Let me now determine at which pressure the band gap of NiCl2 (R-3m) equals 2.17 eV to within 0.01 eV. I calculate it with r2SCAN+rVV10, running the unnamed code. Keep in mind that the only settings I am able to compute are -1, 0, 0.3, 0.7, 1.5, 5, 7.5 and 10 GPa.

Starting at 0 GPa, I find 2.21 eV.

The value is too high. With only one run I cannot yet tell in which direction to move, so I make a second run at 0.7 GPa, which gives 2.17 eV. That is within the tolerance, so I stop here.